Out of 14 films that contain nitrogen, the aim was to find one with a minimum direct gap of 2.682 eV, allowing 0.200 eV. Candidates were calculated one after another with PBEsol in GPAW 26.7.0. The table below lists the mean nearest-neighbour distance of each candidate, taken from earlier calculations.

| candidate | crystal structure | film | mean nearest-neighbour distance (Å) |
|---|---|---|---|
| InAlN2(010) | Pmc2_1 | 11.5 Å | 1.94 |
| Al3AsN2(11-20) | P3m1 | 4.9 Å | 1.95 |
| BaCSNCl(010) | P2_1/m | 4.6 Å | 1.94 |
| NaGeNO(100) | Pca2_1 | 14.0 Å | 1.90 |
| YScN2(010) | C2/m | 5.0 Å | 2.15 |
| ScAlN2(010) | C2/m | 4.5 Å | 1.99 |
| Al3AsPN(11-20) | P3m1 | 7.3 Å | 2.11 |
| KCSN(010) | Pbcm | 13.1 Å | 1.71 |
| NaNO2(010) | Imm2 | 13.6 Å | 1.54 |
| Sc2Al3N5(001) | – | 10 Å, Sc at the surface | 2.03 |
| SiGeN2O(100) | P2_1 | 14.4 Å | 1.70 |
| CdGeN2(11-20) | P3m1 | 6.6 Å | 1.91 |
| In2PN(100) | – | 8 Å, P at the surface | 2.21 |
| B2PN(11-20) | P3m1 | 8.6 Å | 1.63 |

Among films that contain nitrogen, earlier results showed that the minimum direct gap was mostly smaller where the mean nearest-neighbour distance was larger. The search followed this trend. The first candidate was Al3AsPN(11-20), whose minimum direct gap came out as 1.252 eV. Since the value was below the target, the search moved to a smaller mean nearest-neighbour distance with NaGeNO(100), at 1.90 Å, which gave 2.362 eV. The last value fell short of the target, so KCSN(010), with its smaller mean nearest-neighbour distance of 1.71 Å, was calculated next, giving 4.131 eV. The search was closed after three runs. Based on what had been computed and on the rule that steered the choice of candidates, a mean nearest-neighbour distance between 1.71 Å and 1.90 Å was expected for the wanted crystal. No untried candidate fell between those bounds. The result nearest to the goal was 2.362 eV, obtained for NaGeNO(100).